For GaInSb2 (P3m1), the biaxial strain in the (0001) plane is sought at which the mean nearest-neighbour distance equals 2.736 Å within a tolerance of 0.001 Å. The calculations are done with PET-OMat-S in UPET. Runs are possible at -3, -2, -1 and 0 %, and at no intermediate or other setting.

The search begins at 0 %, where the result is 2.747 Å. It is known that stretching a crystal usually moves its atoms apart. As the value so far is too high, the next setting lies on the side this indicates, and the run at −1 % gives 2.736 Å. This is within the tolerance, and the search ends here.